# Identifying a crystal with a specified electron affinity among films that contain antimony

We sought the crystal among 10 films that contain antimony whose electron affinity is 3.810 eV, within 0.020 eV. The electron affinity was calculated for one candidate at a time with HSE06 in VASP 6.6.1. Before these calculations, the structures were relaxed with PBEsol, which is a different method. Earlier calculations provide the band gap for every candidate. These values are given in the following table.

\begin{tabular}{lrrr}
\hline
candidate & crystal structure & film & band gap (eV) \\
\hline
Sb4Te3Se3(010) & C2/m & 8.3 Å & 1.35 \\
GaSb(110) & zinc blende & 10.8 Å & 1.07 \\
Ca4Sb2Se(11-20) & P-6m2 & 7.4 Å & 1.20 \\
Ga5Sb3AsP(100) & – & 8 Å, P at the surface & 1.42 \\
AlGa2Sb2As(010) & Imm2 & 6.4 Å & 0.47 \\
Bi2Sb2Te3S3(010) & Cm & 4.1 Å & 2.14 \\
In2SbAs(11-20) & P3m1 & 8.9 Å & 1.57 \\
In3SbP2(11-20) & P3m1 & 4.3 Å & 2.22 \\
AlIn2Sb2As(11-20) & P3m1 & 8.9 Å & 1.42 \\
In3Sb2As(010) & Imm2 & 13.5 Å & 1.01 \\
\hline
\end{tabular}

The search is guided by a trend seen in earlier results for films that contain antimony. In these, a larger band gap is mostly accompanied by a smaller electron affinity. The first candidate was In3Sb2As(010), with an electron affinity of 3.942 eV. The last result exceeded the target. We therefore moved to a larger band gap and calculated Ca4Sb2Se(11-20) (1.20 eV), obtaining 2.719 eV. A linear estimate based on the last two results points to a band gap of about 1.03 eV. The next candidate was therefore GaSb(110), at 1.07 eV, which gave 3.801 eV. It is therefore the crystal that was looked for. The search required three runs.